The question here is at which pressure the Fermi velocity of AlRh (CsCl type) reaches 5.70 ×10⁵ m/s, within 0.01 ×10⁵ m/s. We answer it with r2SCAN calculations in VASP 6.6.1. The choice is limited to 0, 1.5, 3 and 6 GPa. Runs at other settings are not possible.

We start at 0 GPa and obtain 5.46 ×10⁵ m/s. Because the first run already sat at the end of the range and came out too low, every remaining setting lies on one side of it. We therefore continued with 1.5 GPa and obtained 5.52 ×10⁵ m/s. A straight line through the last two runs reaches the target at about 6.0 GPa. The nearest available setting is 6 GPa, which gives 5.70 ×10⁵ m/s. The search stops at 6 GPa, where the result of 5.70 ×10⁵ m/s meets the target. It took three runs in all.